Calculations at the PBE+D3(BJ) level in the unnamed plane-wave code are used here to find at which strain along [1-100] under uniaxial stress the maximum zone-centre phonon frequency without LO shift of WS2 (P6_3/mmc) equals 436 cm⁻¹, within 1 cm⁻¹. The available settings are 0, +1.5, +3 and +4.5 %, and runs at settings in between are not possible.

The search begins at +3 %, which gives 432 cm⁻¹. Next comes +4.5 %, because the value is too low and one run alone does not tell which way to go. This gives 429 cm⁻¹. The linear estimate through the last two points is about +1.0 %. At +1.5 %, the nearest setting available, the result is 435 cm⁻¹. That is close enough to 436 cm⁻¹, and the search stops after three runs.